# On the biaxial strain in the (0001) plane needed for a given minimum direct gap in Ge3N4 (P6_3/m)

At which biaxial strain in the (0001) plane does the minimum direct gap of Ge3N4 (P6_3/m) reach 3.104 eV, within 0.050 eV? Calculations with HSE06@PBE in GPAW 26.7.0 answer this. The structures used here had been relaxed beforehand with PBE. Runs could be performed at 0, +1, +2 and +3 % and at no other settings.

At +2 %, the first run yields 2.731 eV.

With the result too low and no direction yet known, a second run is made at +1 %, giving 3.005 eV.

Although the last step moved in the right direction, it fell short, and a run further on at 0 % gives 3.261 eV.

No setting met the target. The neighbouring settings 0 % and +1 % bracket the target of 3.104 eV, but neither result falls within the tolerance. The closer of the two is +1 %, with 3.005 eV, and a straight line between the two results reaches the target at about +0.6 %.